**Finding a crystal of the desired volume per atom among crystals of space group Cmmm**

Calculations with PBE in CP2K were made one candidate at a time to find which of 11 crystals of space group Cmmm had a volume per atom of 16.403 Å³, with a tolerance of 0.200 Å³.

The mean atomic mass of each candidate was already known and is listed in the following table.

```
candidate,mean atomic mass (u)
W2SO9,45.3
TiTaN,80.9
NbWSi2Ge2,79.7
TiWO4,49.3
HfTi,113.2
HfNb2Pb3O9,75.3
Hf3SiO8,57.6
YNi2Rh3,85.8
Al2CoNi,42.9
TiW5,161.2
NbRe,139.6
```

For crystals of space group Cmmm, earlier work had found that the volume per atom tended to be larger when the mean atomic mass was higher. This served as a guide in choosing candidates. The search began with TiWO4, which gave 11.018 Å³. Since the result was too low, the search moved to NbRe, a crystal with a higher mean atomic mass of 139.6 u. Its value was 16.336 Å³. This crystal was therefore the one sought, and the search ended after two runs.